**Matching a target Fermi velocity within crystals of the Cu3Au type**

A crystal is sought among 11 crystals of the Cu3Au type whose Fermi velocity lies within 0.300 ×10⁵ m/s of 8.523 ×10⁵ m/s. The candidates are calculated in turn with WC, run in SIESTA.

Earlier calculations have already determined the mean nearest-neighbour distance of each candidate. These values are listed here.

| candidate | mean nearest-neighbour distance (Å) |
|---|---|
| InPt3 | 2.835 |
| Cu3Au | 2.629 |
| Ag3Pt | 2.849 |
| VZn3 | 2.652 |
| TiZn3 | 2.715 |
| Ag3Pd | 2.843 |
| Ni3Si | 2.457 |
| AgAu3 | 2.885 |
| Ni3Au | 2.578 |
| FeNi3 | 2.468 |
| TiPd3 | 2.737 |

Among crystals of the Cu3Au type, earlier results show a common trend: the larger the mean nearest-neighbour distance, the higher the Fermi velocity, in most cases. This trend directs the search.

The first candidate is TiPd3. Its Fermi velocity comes out as 2.524 ×10⁵ m/s.

The last value is too low. Choosing a larger mean nearest-neighbour distance leads to AgAu3, with a mean nearest-neighbour distance of 2.885 Å, which gives 10.518 ×10⁵ m/s.

A linear estimate places the target near a mean nearest-neighbour distance of 2.848 Å. The next candidate is Ag3Pt (2.849 Å), the closest of those remaining, with a result of 8.446 ×10⁵ m/s.

This crystal is the one sought, and the search ends.